We look for the biaxial strain in the (0001) plane that brings the volume per atom of TaN (P-62m) to 11.20 Å³, within 0.02 Å³, using revTPSS calculations in VASP. Each candidate setting must come from this list: -3, -2, -1 and 0 %.

At 0 %, the calculation returns 11.38 Å³. So far the result is too high, and physics points the way: stretching a crystal usually gives it more volume. The search therefore tries -2 % and obtains 11.05 Å³.

Drawing a straight line through the two latest points puts the target near -1.1 %. At -1 %, the nearest setting we can use, the value is 11.21 Å³. That meets the target of 11.20 Å³ within the tolerance, so no further runs are needed.